This search looks for the strain along [111] under uniaxial stress that gives InP (zinc blende) a volume per atom of 25.44 Å³, within 0.02 Å³. All runs use Vashishta in LAMMPS. The available settings are -2, -1, 0, +1 and +2 %. No others can be run.

The first run is at -2 %. It gives 25.05 Å³. Current value: too low. Since stretching a crystal usually gives it more volume, the search moves toward -1 %. The run at -1 % gives 25.15 Å³. The last two points on a straight line give about +1.9 % for the target. The run goes to +2 %, the nearest option, and gives 25.49 Å³. Since the target is between the values at -1 % and +2 %, the run goes to +1 %. It gives 25.37 Å³. +1 % and +2 % are adjacent settings. Their results bracket the target of 25.44 Å³. Neither lies within the tolerance. The nearer one is +2 %, giving 25.49 Å³. The target would be reached at about +1.6 % on a straight line between them.